This memo describes a search for the biaxial strain in the (100) plane at which Al4GaInN6 (Cm) has a strain normal to the plane of 0.66 %, with a tolerance of 0.10 %. The calculations use PET-OMAD-S+D3(BJ) in UPET. Only the following settings can be evaluated: -1.6, -0.8, +0.8 and +1.6 %.

A first calculation at -1.6 % yields 1.35 %.

The value so far is too high. Since a crystal that is stretched in a plane usually gets thinner across it, the next run uses +0.8 %, which gives -0.68 %.

A linear estimate from the last two runs places the target near -0.78 %. The run is therefore made at -0.8 %, the closest available setting, and gives 0.67 %.

This meets the tolerance, and the search is complete after three runs.